**Matching a wanted substitution energy across nitrogen-doped crystals that contain oxygen**

Which of 11 nitrogen-doped crystals that contain oxygen has a substitution energy of 1.571 eV, within 0.100 eV? We calculate the substitution energy for one candidate at a time, with PBEsol in Quantum ESPRESSO. For each candidate, earlier calculations provide the change in volume per atom. We list these values below.

```json
[
  {"candidate": "MgZn3O4", "crystal structure": "Pm-3m", "defect": "N-doped, cell of 32 atoms", "change in volume (%)": 0.109},
  {"candidate": "YClO", "crystal structure": "P4/nmm", "defect": "N-doped, cell of 24 atoms", "change in volume (%)": 0.882},
  {"candidate": "SiO2", "crystal structure": "P3_221", "defect": "N-doped, cell of 27 atoms", "change in volume (%)": 0.719},
  {"candidate": "HfSiO", "crystal structure": "P4/nmm", "defect": "N-doped, cell of 24 atoms", "change in volume (%)": -0.132},
  {"candidate": "AlInCu2O4", "crystal structure": "P2/m", "defect": "N-doped, cell of 32 atoms", "change in volume (%)": 0.266},
  {"candidate": "Si3GeO8", "crystal structure": "Cmmm", "defect": "N-doped, cell of 24 atoms", "change in volume (%)": 0.810},
  {"candidate": "RbLaTiO4", "crystal structure": "I4mm", "defect": "N-doped, cell of 35 atoms", "change in volume (%)": 0.357},
  {"candidate": "Mg2ZnO3", "crystal structure": "P-3m1", "defect": "N-doped, +3% biaxial strain in the (0001) plane, cell of 24 atoms", "change in volume (%)": 0.414},
  {"candidate": "Al6O", "crystal structure": "R-3m", "defect": "N-doped, cell of 28 atoms", "change in volume (%)": 0.489},
  {"candidate": "RuO2", "crystal structure": "rutile", "defect": "N-doped, cell of 24 atoms", "change in volume (%)": 0.356},
  {"candidate": "Bi2SO2", "crystal structure": "I4/mmm", "defect": "N-doped, cell of 25 atoms", "change in volume (%)": 0.595}
]
```

Among nitrogen-doped crystals that contain oxygen, a larger change in volume per atom mostly goes with a higher substitution energy, as earlier results show. This guides our next pick. Candidate one is N-doped MgZn3O4. The calculation gives 4.653 eV. The result lies above the target. The next candidate needs a smaller change in volume per atom. We take N-doped HfSiO (-0.132 %) and get 1.512 eV. This is within the tolerance of the target, and the search stops after two runs.